This section describes a search for the strain along [001] under uniaxial stress at which the calculated volume per atom of AlAs (zinc blende) equals 21.661 Å³ within 0.005 Å³. All runs used GFN1-xTB as implemented in tblite. Runs are available at -1, -0.5, 0, +0.5 and +1 % and at no other settings.

We began at 0 %, which yields 21.705 Å³.
Because stretching a crystal usually gives it more volume, a result that is too high points towards −0.5 %. The calculation at that setting gives 21.680 Å³.
A straight line through the last two runs reaches the target at about −0.88 %. The nearest available setting is −1 %, which gives 21.658 Å³.
As this falls within the tolerance, the search stops, having taken three runs in total.

A full record of the runs, in the order in which they were made, is given below.

| strain (%) | volume per atom (Å³) |
|---|---|
| 0 | 21.705 |
| −0.5 | 21.680 |
| −1 | 21.658 |